The aim is a crystal with a shear modulus of 9.4 GPa, within 1.0 GPa, chosen from 9 crystals that contain sodium. Candidates are calculated one by one with MACE-MPA-0 in MACE.

I start from the formation energy of the candidates, which is known from earlier calculations:

| candidate | structure | formation energy (eV/atom) |
|---|---|---|
| Na3IO | Pm-3m | -1.37 |
| NaLaO2 | I4_1/amd | -2.83 |
| Na2GeS3 | Cmc2_1 | -0.84 |
| Na5In3O4 | I4/mmm | -1.03 |
| Na5InSe2S2 | P2_1 | -1.02 |
| Na2AgSn | P6_3/mmc | -0.16 |
| NaLuZr2O6 | Fm-3m | -2.91 |
| Na4Mg2Se3S | Fmm2 | -1.10 |
| NaGa2Cd | Heusler | -0.03 |

Within crystals that contain sodium, earlier results point to a trend: the formation energy and the shear modulus mostly move in opposite directions. I choose the next candidate with this in mind.

The first candidate is Na4Mg2Se3S. It gives 11.8 GPa. Since the value lies above the target, I choose a crystal with a higher formation energy. This is Na5In3O4 (-1.03 eV/atom), which gives 29.8 GPa. This goes against the rule of thumb: Na5In3O4 takes me further from the target. So the formation energy is not the whole story, and I keep going. Since the value lies above the target, I choose a crystal with a higher formation energy. This is NaGa2Cd (-0.03 eV/atom), which gives 9.1 GPa. This is close enough to the target of 9.4 GPa, so I stop here with this crystal after three runs.